The search is among 10 crystals that contain tellurium. The target is a shear modulus of 30.96 GPa, within 0.80 GPa. Calculations are made singly, with r2SCAN+D3(BJ) in the unnamed plane-wave code. Earlier work provides volume per atom for each candidate, as listed in the following table.

```
candidate          volume per atom (Å³)
ScSiTe3 (P-31m)                  30.485
CdTe (wurtzite)                  34.638
As3PTe6 (Cm)                     27.895
MoTeSe (P-6m2)                   22.812
Sn4TeS7 (Fmm2)                   27.392
PdTeSe (P-3m1)                   22.096
GaInGe2Te6 (P312)                30.956
W4TeS7 (P3m1)                    18.768
Zn3TeS2 (I-4m2)                  21.979
Ga2TeSe (R3m)                    27.364
```

Earlier results for crystals that contain tellurium show that those with a larger volume per atom mostly have a lower shear modulus. This is used to guide the choice.

The search begins with Ga2TeSe. It gives 18.32 GPa. The result is too low. A smaller volume per atom is therefore sought. Zn3TeS2 is chosen (21.979 Å³), and it gives 31.12 GPa. With this crystal, the search is complete after two runs.